The question considered is which pressure brings the density of Cu3Pd3Sn2 (R-3m) to 10.796 g/cm³, with a tolerance of 0.050 g/cm³. It is answered by r2SCAN calculations in VASP 6.6.1. Results exist for the settings 0, 4, 8 and 16 GPa only. Intermediate settings were not computed.

The first run, at 0 GPa, gives 10.293 g/cm³. As pressure raises the density, and the value obtained so far was too low, the search continued with 8 GPa. The result was 10.796 g/cm³. With this result the target of 10.796 g/cm³ is met within the tolerance, and the search ends.